The task is to find, among 11 crystals that contain cadmium, one whose minimum direct gap equals 1.50 eV within 0.06 eV. Calculations with SCAN+rVV10 in VASP are done one candidate at a time. Each candidate's mean nearest-neighbour distance is available from earlier calculations. These values appear in the table that follows.

| candidate | mean nearest-neighbour distance (Å) |
|---|---|
| MgCd2SeS2 (Imm2) | 2.48 |
| CdTe (P3_121) | 2.83 |
| CdSe (zinc blende) | 2.64 |
| ZnCd2SeS2 (Imm2) | 2.41 |
| CdSiP2 (I-42d) | 2.32 |
| CdS (zinc blende) | 2.53 |
| MgCd3Se2S2 (R3m) | 2.55 |
| MgCd2S3 (Immm) | 2.65 |
| Ba4CdO5 (I4/m) | 2.53 |
| Cd2HgSeS2 (Imm2) | 2.55 |
| CdSnPb2Se4 (R3m) | 2.95 |

Earlier results for crystals that contain cadmium show a pattern. Those with a larger mean nearest-neighbour distance mostly have a smaller minimum direct gap. This guides the choice of candidates.

1. The search starts with MgCd3Se2S2, which gives 1.27 eV.
2. Too low. We move to a smaller mean nearest-neighbour distance and select MgCd2SeS2, with 2.48 Å. There the value is 2.01 eV.
3. The value is too high. A larger mean nearest-neighbour distance is called for, so CdS comes next (2.53 Å). The result is 1.46 eV.

The search is complete after three runs. This is the crystal sought.